Which of 9 crystals of space group Pmmm has a band gap of 2.7 eV, within 0.2 eV? We calculate the band gap with HSE06 in VASP, one candidate at a time. The geometry of each crystal comes from an earlier relaxation with r2SCAN, a separate method. Here is the mean atomic mass of each candidate, known before the search begins.

<table>
<tr><th>candidate</th><th>mean atomic mass (u)</th></tr>
<tr><td>SiGeSn2Te8</td><td>113.24</td></tr>
<tr><td>Si3SnO8</td><td>27.58</td></tr>
<tr><td>ZrHf3Se8</td><td>104.87</td></tr>
<tr><td>HfSi2GeO8</td><td>36.27</td></tr>
<tr><td>MgCd3O4</td><td>53.19</td></tr>
<tr><td>SiGeO4</td><td>27.45</td></tr>
<tr><td>YSc2AlN4</td><td>32.73</td></tr>
<tr><td>SrCaTiSnO6</td><td>39.03</td></tr>
<tr><td>Hg6Te3SeS2</td><td>144.12</td></tr>
</table>

Earlier results for crystals of space group Pmmm show that those with a higher mean atomic mass mostly have a smaller band gap. We can use this to guide our choice.

1. First up is ZrHf3Se8, for which we obtain 0.0 eV.
2. Too low. The next candidate should have a lower mean atomic mass, so we take MgCd3O4, at 53.19 u, and get 1.2 eV.
3. We are below the target, so we go to SiGeO4, whose mean atomic mass of 27.45 u is lower. This gives 5.2 eV.
4. A linear estimate from the last two results suggests a mean atomic mass of about 43.54 u. Among the crystals still left, SrCaTiSnO6 is nearest, at 39.03 u. Its result is 4.4 eV.

The search is now finished, and it has not found the crystal we were after. From the rule behind the search and the values computed so far, the mean atomic mass should fall between 39.03 u and 53.19 u. Checking the remaining candidates shows that none of them is in this range. The nearest result came from MgCd3O4, at 1.2 eV.